The strain along [11-20] under uniaxial stress required for La (hcp) to have a uniaxial stress of −0.87 GPa, within a tolerance of 0.08 GPa, is found through a series of PBEsol calculations in Quantum ESPRESSO. Calculations are available only at the settings -2.4, -1.2, +1.2 and +2.4 %.

The first run, at −1.2 %, gives −0.37 GPa.

Physical reasoning fixes the next step. The present value is too high, and more stretching needs more tensile stress, so the search continues with −2.4 %, giving −0.84 GPa.

With the result inside the tolerance, the search is complete after two runs.